## Tuning the mean nearest-neighbour distance of MgZn2CdO4 (Amm2) by biaxial strain in the (001) plane

This search varies the biaxial strain in the (001) plane for MgZn2CdO4 (Amm2). The target is a mean nearest-neighbour distance of 1.982 Å, give or take 0.002 Å. The calculations use MACE-MPA-0+D3(BJ) in MACE. We can run at -2.4, -1.2, 0, +1.2 and +2.4 %. No other settings are possible.

First run: at -1.2 %, the value is 1.992 Å. The current value is too high. The next setting follows from physics, because stretching a crystal usually moves its atoms apart. We choose -2.4 %. It yields 1.983 Å. This falls within the tolerance of the target value, 1.982 Å. The search ends after two runs.